Finding the pressure that sets the volume per atom of AlBiO3 (cubic perovskite)

Task: find the pressure at which AlBiO3 (cubic perovskite) has a volume per atom of 10.170 Å³, within 0.020 Å³. The runs use r2SCAN in the unnamed code. We can run the calculation at 0, 2.5, 5 and 10 GPa only.

The calculation at 0 GPa comes first. It gives 10.608 Å³. So far the value is too high. Since pressure lowers the volume per atom, we move to 2.5 GPa. The result is 10.486 Å³. A straight line through the last two runs reaches the target at about 9.0 GPa. The nearest available setting is 10 GPa. It gives 10.158 Å³. This is within the tolerance of the target value. We stop here after three runs.